# Finding the strain along [010] under uniaxial stress that gives GaSBr (Pmmn) the wanted band gap

Here we search for the strain along [010] under uniaxial stress that gives GaSBr (Pmmn) a band gap of 2.24 eV, within 0.01 eV. Each run is a calculation with G0W0@PBE in VASP. The crystal structures themselves come from an earlier relaxation with PBE+D3(BJ), a separate method. We can only run the calculations at the following settings: -3.6, -2.4, -1.2 and 0 %. Values in between are not available.

At 0 %, the first calculation gives 2.42 eV.

Here is what we know so far: the first run used the end of the range, and its value is too high. The remaining settings all lie on one side of it. Trying -1.2 % next, we get 2.36 eV.

Following a straight line through the last two runs, the target should be at about -3.6 %. So we try -3.6 %, the nearest available setting, and get 2.24 eV.

That is close enough to the target of 2.24 eV, so the search stops here after three runs.